# Screening point defects in crystals that contain molybdenum by maximum gap near the Fermi level

Of 12 point defects in crystals that contain molybdenum, we looked for one with a maximum gap near the Fermi level of 0.996 eV to within 0.100 eV, calculating the maximum gap near the Fermi level with r2SCAN in the unnamed code for one candidate at a time. Earlier calculations had given the distance to the site's neighbours for every candidate, as listed below.

\begin{tabular}{lrrr}
\hline
candidate & crystal structure & defect & mean distance to neighbours (Å) \\
\hline
MoBi6O12 & R-3 & 8.33\% S & 2.6767 \\
SrMoO4 & I4\_1/a & K-doped, cell of 48 atoms & 2.7019 \\
Ba3MoO6 & C2/m & Lu-doped, cell of 40 atoms & 2.2412 \\
MoO3 & P2\_1/c & W-doped, cell of 32 atoms & 1.9438 \\
AgMo2BiO8 & I-4 & W-doped, cell of 24 atoms & 1.7907 \\
Mo3Se4 & R-3 & W-doped, cell of 28 atoms & 2.6403 \\
MoSiSn & P3\_212 & In-doped, cell of 27 atoms & 2.8134 \\
NiMoO4 & P2/c & Cu-doped, cell of 24 atoms & 2.0579 \\
MgMoO4 & C2/m & V-doped, cell of 24 atoms & 1.7154 \\
MoPbO4 & I4\_1/a & W-doped, cell of 24 atoms & 1.7867 \\
Mo3Te4 & R-3 & Cr-doped, cell of 28 atoms & 2.6810 \\
WMoTe4 & – & Ta-doped, sheet, cell of 36 atoms & 2.7717 \\
\hline
\end{tabular}

The choice was guided by earlier results for point defects in crystals that contain molybdenum: a larger distance to the site's neighbours mostly went with a smaller maximum gap near the Fermi level. The maximum gap near the Fermi level of K-doped SrMoO4, the first candidate, was 4.108 eV. Since the result was too high, we chose In-doped MoSiSn, with a larger distance to the site's neighbours of 2.8134 Å. It gave 0.256 eV. A linear estimate from the last two results gave a distance to the site's neighbours of about 2.7920 Å. The closest remaining candidate was Ta-doped WMoTe4 (2.7717 Å), which gave 1.048 eV. This crystal was the one sought, which ended the search.